## Tuning the strain along [0001] under uniaxial stress to reach a chosen minimum direct gap in InAlN2 (P3m1)

Which strain along [0001] under uniaxial stress brings the minimum direct gap of InAlN2 (P3m1) to 0.61 eV? We accept anything within 0.02 eV. To find out, we run revPBE in SIESTA. The structures were relaxed beforehand. That was done with PBEsol. There are runs at -1.5, 0, +1.5 and +3 %. Those are the only settings we can use.

We start at 0 %. The result is 0.87 eV. The value is above the target. We do not yet know the direction, so the next run is at +3 %. That gives 0.61 eV. That result falls inside the tolerance. The search ends here, with two runs in total.